Calculations with r2SCAN+rVV10 in VASP are used to find at which pressure the Drude plasma energy of Mo (bcc) comes to 9.052 eV, within 0.040 eV. Runs could be performed at 0, 5, 10 and 20 GPa and at no other settings.

To begin with, a run at 0 GPa gives 8.680 eV. With the first run placed at the extreme end of the range and its result too low, the search could only move in one direction. 5 GPa was therefore tried next, giving 8.857 eV. Drawing a straight line through the last two results puts the target near 10.5 GPa, so the next run is at 10 GPa, the closest setting available. It gives 9.029 eV. That result is within the tolerance, and no further runs were needed.